### Finding the biaxial strain in the (0001) plane that gives B2SbP (R3m) a chosen phonon-limited electron mobility at 300 K

For B2SbP (R3m), we search for the biaxial strain in the (0001) plane that brings the phonon-limited electron mobility at 300 K to 339 cm²/(V s), allowing a deviation of 20 cm²/(V s). All runs use PBEsol in Quantum ESPRESSO 7.5. Mobilities combine HSE06 bands (VASP) with GGA electron–phonon couplings (Quantum ESPRESSO). Only the following settings are available for runs: 0, +1, +2 and +3 %.

At 0 %, the starting point, the result is 566 cm²/(V s). The result at the extreme setting exceeds the target, which leaves settings on a single side. Of these, +2 % is the next to run, and it returns 378 cm²/(V s). Not far enough yet. The next setting along the same direction is +3 %, and it gives 275 cm²/(V s). The available settings +2 % and +3 % are neighbours, and the target of 339 cm²/(V s) lies between their results, yet neither result is within the tolerance. The closest of the two is +2 %, with 378 cm²/(V s). A straight line between the two results reaches the target at about +2.4 %.